**Biaxial strain in the (010) plane required for a target volume per atom in Ta2Nb2SbAs4P3 (Cm)**

For Ta2Nb2SbAs4P3 (Cm), the biaxial strain in the (010) plane giving a volume per atom of 17.394 Å³, within 0.020 Å³, was sought. The runs used PBEsol in VASP. Runs were available for -1.5, -1, -0.5 and 0 %, and only for these.

A first run was made at 0 %. It gave 17.515 Å³.

The value so far was too high. Because stretching a crystal usually gives it more volume, the next run used −0.5 %, which gave 17.392 Å³. Since this met the target within the tolerance, the search was complete after two runs.